Calculations with r2SCAN+D3(BJ) in GPAW are used to find the pressure at which the mean nearest-neighbour distance of Si5Ge4C3 (P3m1) equals 2.083 Å within 0.001 Å. The available settings are 0, 2, 4 and 6 GPa. No other setting can be run.

At 0 GPa, the first calculation gives 2.094 Å.

It is known that pressure usually brings the atoms closer together. Because the current value is too high, the next run used 2 GPa and obtained 2.083 Å.

Since the result is within the tolerance, the search ends.